Mean nearest-neighbour distance of Sr2MnCoO6 (P4/mmm) as a function of biaxial strain in the (110) plane

We want the biaxial strain in the (110) plane at which Sr2MnCoO6 (P4/mmm) has a mean nearest-neighbour distance of 2.0796 Å, to within 0.0007 Å. The runs below use PET-OMat-S in UPET 0.3.1. Only the settings -1.5, -1, -0.5 and 0 % can be used here, so any value in between has to be judged from these runs.

Run 1 is at -1.5 % and yields 2.0745 Å. The current value is too low, and stretching a crystal usually moves its atoms apart. This points to -1 % as the next setting. The run gives 2.0797 Å. That result is close enough to the target, and the search ends.